We want the lattice parameter c of GaAlN2 (Cm) to be 5.6513 Å, give or take 0.0200 Å. The setting we change is the share of Ga replaced by In. Each run is a SevenNet-l3i5+D3(BJ) calculation in SevenNet. The calculations can be done at 0, 25, 50, 75 and 100 %. No other settings are available.

At 75 %, the first run gives 5.6950 Å. That is too high. One run does not tell us which way to go, so we try a second setting, 100 %. It gives 5.7852 Å. This step took us further from the target. The next setting is 50 %, on the other side. There we get 5.6050 Å. The settings 50 % and 75 % are neighbours, and the target of 5.6513 Å lies between their results. Neither result is within the tolerance, though. The closest is 75 %, with 5.6950 Å. A straight line between the two results reaches the target at about 63 %.